Among 9 crystals that contain titanium, we look for one with an effective hole mass of 2.193 mₑ, within 0.060 mₑ. The effective hole mass is calculated with GLLB-SC in GPAW for one candidate after another. The atomic positions and cell shapes come from an earlier relaxation with PBEsol.

Earlier calculations have already provided the band gap for all candidates. They are collected in the following table.

| candidate | structure | band gap (eV) |
|---|---|---|
| TiO2 | P2_1/c | 4.205 |
| TiSi2C3 | P6_3mc | 2.041 |
| BaTi2PbO6 | Pmm2 | 3.305 |
| TiGeO4 | Pmn2_1 | 3.590 |
| LiTi2BiO6 | R3 | 4.287 |
| TiSiC2 | Ima2 | 2.454 |
| TiZnCdSe4 | I-4 | 1.551 |
| TiCoSb | half-Heusler | 1.432 |
| Hf2TiSiO8 | Cmm2 | 4.308 |

Earlier results for crystals that contain titanium show that those with a larger band gap mostly have a larger effective hole mass. We use this to guide the choice. We begin with TiSiC2, for which the calculation gives 1.478 mₑ. Since we are below the target, we choose a crystal with a larger band gap. BaTi2PbO6, at 3.305 eV, gives 0.742 mₑ. The value for BaTi2PbO6 lies further from the target, which the rule of thumb did not predict. So the band gap is not all that matters, and we go on. We fall short of the target, so the next candidate is LiTi2BiO6, with a larger band gap of 4.287 eV. Its result is 2.171 mₑ. The search is finished, since this crystal comes close enough to 2.193 mₑ. It took three runs.